For NbWSi4 (Cmmm), we search for the thickness of a film with (010) faces that gives a density of states near the Fermi level of 0.377 states/eV per atom, within 0.002 states/eV per atom, using r2SCAN+rVV10 as implemented in VASP. All crystal structures are relaxed beforehand with PBE. We compute this quantity only at 4, 8, 12.1 and 16.1 Å.

We start at 16.1 Å and obtain 0.313 states/eV per atom. The search starts at one end of the range, where the value turns out too low. The remaining settings all lie on one side, and the run with 8 Å returns 0.382 states/eV per atom. Since the results at 8 Å and 16.1 Å bracket the target, we choose 12.1 Å, between them, and obtain 0.376 states/eV per atom. This run satisfies the tolerance and completes the search.